A crystal with a density of states near the Fermi level of 1.1 states/eV per atom within 0.1 states/eV per atom is sought among 9 films that contain zirconium. The calculations, performed one candidate at a time, employ PBEsol in the unnamed code. The mean nearest-neighbour distance of each candidate, known from earlier calculations, is listed below.

```
candidate,crystal structure,film,mean nearest-neighbour distance (Å)
Zr2Rh(101),I4/mcm,6.3 Å,2.66
ZrTiN(100),Cmmm,6.9 Å,2.10
Zr3Hf4TiSi8(001),–,"12 Å, Ti at the surface",2.54
ZrCrCN(11-20),P3m1,9.1 Å,1.94
Zr2Ga(101),I4/mcm,10.5 Å,2.77
ZrB2(10-11),P6/mmm,6.5 Å,1.99
ZrRu(110),CsCl type,9.1 Å,2.72
Zr2SiC(010),Pmc2_1,5.0 Å,2.31
Zr2CS(11-20),P6_3/mmc,6.8 Å,2.31
```

Among films that contain zirconium, previous calculations indicate that a larger mean nearest-neighbour distance generally accompanies a higher density of states near the Fermi level, and the selection is made accordingly.

For the first candidate, Zr2CS(11-20), the calculation yields 0.5 states/eV per atom. This result is too low, so a crystal with a larger mean nearest-neighbour distance is chosen next: Zr2Ga(101), with a mean nearest-neighbour distance of 2.77 Å. It gives 1.0 states/eV per atom. Its result meets the target of 1.1 states/eV per atom, so this is the crystal that was looked for.